Reaching a set change in volume per atom in Si3C (R3m) by changing the pressure

For Si3C (R3m), which pressure brings the change in volume per atom to -15.985 %, within 0.600 %? We calculate it with PBEsol, using GPAW. Only 5, 10, 15 and 20 GPa are possible settings for a run here.

The first calculation is at 10 GPa, and it gives -7.341 %. This is above the target, and one run is not enough to know which way to move. At 20 GPa the result is -15.834 %. That lands within the tolerance around the target -15.985 %, and we stop.